Search for a target band gap among crystals of four elements

This section looks for a band gap of 4.42 eV, to within 0.20 eV, among 11 crystals of four elements. The band gap of each candidate is computed separately with SCAN in VASP. Earlier calculations give the formation energy for every candidate, as shown in the following table.

| candidate | structure | formation energy (eV/atom) |
|---|---|---|
| ZrHfGe2O8 | I-4m2 | -2.84 |
| BaCaZr2O6 | P4/mmm | -3.59 |
| LuTa2AlO8 | P2 | -3.35 |
| La2LuYO6 | P3m1 | -3.80 |
| ScV2N2Cl | P-6m2 | -1.22 |
| SrTiAl2O6 | P4/mmm | -2.98 |
| TaWSi2Ge2 | P4mm | -0.17 |
| AlIn4AsP4 | Imm2 | -0.39 |
| TiNbRuN3 | P3m1 | -0.82 |
| K2PtI3Br | Amm2 | -1.22 |
| Ca2TiNbO6 | P4/mmm | -3.28 |

The choice is guided by earlier results for crystals of four elements, in which a higher formation energy mostly coincides with a smaller band gap.

1. For the first candidate, BaCaZr2O6, the band gap comes out as 3.80 eV.
2. The result falls short of the target. The next candidate therefore has a lower formation energy: La2LuYO6 (-3.80 eV/atom), which gives 4.48 eV.

This result lies within the tolerance, so this crystal is the one looked for.